### Locating a target longitudinal speed of sound within crystals with the rock-salt structure that contain nitrogen

The search concerns which of 13 crystals with the rock-salt structure that contain nitrogen has a longitudinal speed of sound of 7.758 km/s to within 0.200 km/s. Candidates are evaluated one by one using PBEsol in the unnamed code.

Earlier calculations provide the mean nearest-neighbour distance of every candidate, and these values are collected below.

```json
[
  {"candidate": "NbN", "mean nearest-neighbour distance (Å)": 2.19},
  {"candidate": "GaN", "mean nearest-neighbour distance (Å)": 2.11},
  {"candidate": "ScN", "mean nearest-neighbour distance (Å)": 2.23},
  {"candidate": "VN", "mean nearest-neighbour distance (Å)": 2.04},
  {"candidate": "LaN", "mean nearest-neighbour distance (Å)": 2.63},
  {"candidate": "PaN", "mean nearest-neighbour distance (Å)": 2.45},
  {"candidate": "HfN", "mean nearest-neighbour distance (Å)": 2.25},
  {"candidate": "InN", "mean nearest-neighbour distance (Å)": 2.32},
  {"candidate": "ZrN", "mean nearest-neighbour distance (Å)": 2.28},
  {"candidate": "AlN", "mean nearest-neighbour distance (Å)": 2.02},
  {"candidate": "TiN", "mean nearest-neighbour distance (Å)": 2.10},
  {"candidate": "ThN", "mean nearest-neighbour distance (Å)": 2.56},
  {"candidate": "CrN", "mean nearest-neighbour distance (Å)": 2.02}
]
```

Candidates are selected on the basis that, for crystals with the rock-salt structure that contain nitrogen, earlier results mostly link a larger mean nearest-neighbour distance with a lower longitudinal speed of sound.

The search begins with InN, for which a longitudinal speed of sound of 6.111 km/s is calculated. The value falls short of the target, so a candidate with a smaller mean nearest-neighbour distance is chosen. For GaN (2.11 Å), 7.705 km/s is obtained. The target of 7.758 km/s is thus met by this crystal, and no further candidates were examined.